Goal: find the biaxial strain in the (001) plane that brings the volume per atom of ZrN (rock salt) to 11.214 Å³, give or take 0.060 Å³. Method: PBEsol, code: the unnamed code. Runs are possible only at -3, -1.5, 0, +1.5 and +3 %.

The first run, at +3 %, gives 12.373 Å³.
Our last value was too high, and since stretching a crystal usually gives it more volume, we know where to look next. The run at +1.5 % gives 12.083 Å³.
From the last two runs, a straight line predicts the target at roughly -3.0 %. The nearest setting on offer is -3 %. It yields 11.229 Å³.
The result lies within the tolerance, and we stop the search at this point.

To keep the record complete, every run described above appears in the table below, earliest first.

```
strain (%)  volume per atom (Å³)
3                         12.373
1.5                       12.083
-3                        11.229
```